Looking for the right mean nearest-neighbour distance among crystals of space group P-6m2 that contain germanium

We have 11 crystals of space group P-6m2 that contain germanium and want the one with a mean nearest-neighbour distance of 2.392 Å, allowing 0.008 Å. The mean nearest-neighbour distance is calculated with r2SCAN in the unnamed code for one candidate at a time. We already know the mean atomic mass of all candidates. They are listed below.

| candidate | mean atomic mass (u) |
|---|---|
| MgCo6Si5Ge | 45.46 |
| La3ScGe3 | 97.08 |
| ZrRu6Si3Ge3 | 76.91 |
| Pd2Ru2SiGe | 85.95 |
| ZrNi6Si3Ge3 | 57.35 |
| TaRuGe | 118.22 |
| NbRuGe | 88.87 |
| W2SiGe | 117.10 |
| Cr6GeSn | 62.91 |
| GaRu3Ge2 | 86.37 |
| VRuGe | 74.88 |

Earlier results for crystals of space group P-6m2 that contain germanium show that those with a higher mean atomic mass mostly have a larger mean nearest-neighbour distance. We use this to guide the choice.

Starting with MgCo6Si5Ge, we get a mean nearest-neighbour distance of 2.343 Å. The value is too low, so we choose ZrNi6Si3Ge3, which has a higher mean atomic mass of 57.35 u. The calculation gives 2.395 Å. This lies within the tolerance of the target, so we have found our crystal.